This section searches 12 bismuth-doped crystals for a change in volume per atom of 4.817 %, with a tolerance of 0.200 %. The change in volume per atom of each candidate is computed in turn with UPET at the PET-OMAD-S level.

Values of the distance to the site's neighbours from earlier calculations are available for the candidates and are summarised below.

```
candidate     crystal structure                      defect  mean distance to neighbours (Å)
V                           bcc  Bi-doped, cell of 32 atoms                             2.73
Al3In4Sb7                    Cm  Bi-doped, cell of 42 atoms                             2.86
GeSn4Te4Se                   Cm  Bi-doped, cell of 30 atoms                             3.14
Zr2Hf2CN3                   R3m  Bi-doped, cell of 32 atoms                             2.45
CdCu2GeTe4                I-42m  Bi-doped, cell of 32 atoms                             2.69
ZrTi2N3                    Immm  Bi-doped, cell of 30 atoms                             2.36
PdPtSiGe                 P2_1/m  Bi-doped, cell of 32 atoms                             2.83
Zr4HfN4                    I4/m  Bi-doped, cell of 36 atoms                             2.45
IrO2                   P4_2/mnm  Bi-doped, cell of 24 atoms                             2.15
In4Sn3Pb                  I-42m  Bi-doped, cell of 32 atoms                             3.14
Ge4Sn2Te3Se3                 Cm  Bi-doped, cell of 36 atoms                             3.04
IrTeSe                       R3  Bi-doped, cell of 24 atoms                             2.73
```

Among bismuth-doped crystals, a larger distance to the site's neighbours has mostly gone together with a smaller change in volume per atom in earlier results, and the choice was made accordingly.

For the first candidate, Bi-doped In4Sn3Pb, the result is -0.044 %.

Since the value is too low, the next candidate should have a smaller distance to the site's neighbours. Bi-doped IrO2 (2.15 Å) is chosen and gives 4.754 %.

Since the result agrees with 4.817 %, this crystal is the one that was looked for.